**Search over the share of Zn replaced by Mg for a target band gap of Zn3HgSe2S2 (Cm)**

We searched for the share of Zn replaced by Mg that brought the band gap of Zn3HgSe2S2 (Cm) to 1.60 eV, within 0.04 eV, using PBE calculations performed with SIESTA. The grid of settings comprised 0, 33.3, 50, 83.3 and 100 % only.

The initial setting was 50 %, giving 1.22 eV.

A second run was needed to determine the direction, because the value was too low. At 100 % it gave 1.60 eV.

This lay close enough to the target of 1.60 eV, and the search stopped after two runs.